Calculations with PET-MAD-S 1.6+D3(BJ) in UPET 0.3.1 are used to find the biaxial strain in the (0001) plane at which GaN (wurtzite) attains an in-plane stress of 4.294 GPa, to within 0.400 GPa. Runs can be carried out at -1, -0.5, +0.5 and +1 %, and at no other setting.

The search begins at -0.5 %, where the result is -2.259 GPa. It is known that more stretching needs more tensile stress. As the result so far is too low, the search moves to +0.5 %, where the value is 2.131 GPa. The last two runs, joined by a straight line, point to roughly +0.99 %. At +1 %, the closest setting that can be used, the result is 4.206 GPa. The result therefore matches the target of 4.294 GPa within the tolerance, and no further runs are needed.